Finding the biaxial strain in the (100) plane that gives GeSn3O8 (Immm) the wanted density

Our question is this: which biaxial strain in the (100) plane brings the density of GeSn3O8 (Immm) to 6.695 g/cm³, to within 0.007 g/cm³? To find out, we run calculations with PBEsol in VASP 6.6.1. Only the settings 0, +0.5, +1 and +1.5 % can be used for the runs, so we have to pick from this list.

Our first run is at +0.5 %. It gives 6.647 g/cm³. The value so far is too low. Since stretching a crystal usually lowers its density, the next run uses 0 %, and it gives 6.692 g/cm³. Good, that lies within the tolerance of the target value. The search ends here.